Choice of the share of Ge replaced by Sn for a wanted density in Si5Ge3 (Amm2)

The density of Si5Ge3 (Amm2) is to be brought to 3.679 g/cm³, within 0.030 g/cm³. The required share of Ge replaced by Sn is found by runs with PET-OMat-S, done in UPET. No settings other than 0, 33.3, 66.7 and 100 % can be used for the runs.

First, 100 % is tried. It gives 4.014 g/cm³. Too high a value was returned by the first run. That run had been made at an extreme setting. For this reason the remaining candidates all lie on one side, and 33.3 % is taken next. The result is 3.661 g/cm³. This lies within the tolerance of the target. The search is finished after two runs.